Target: a Young's modulus of 230 GPa (tolerance 1 GPa) for SnO2 (rutile), adjusted through the share of Sn replaced by Ge. Method: PBEsol, VASP. Within this data set, the setting takes the values 0, 25, 50, 75 and 100 % only.

At 50 %, the first calculation yields 245 GPa.

As the value is above the target and its dependence on the setting is not yet known, a further run was made at 100 %, yielding 334 GPa.

The last step went in the wrong direction, so the next run was made on the other side, at 25 %. It gives 234 GPa.

The value approached the target but did not reach it. The next run, at 0 %, yields 227 GPa.

The results at the neighbouring settings 0 % and 25 % enclose the target of 230 GPa, and both miss it by more than the tolerance. The closest value, 227 GPa, belongs to 0 %. Linear interpolation places the target near 11 %.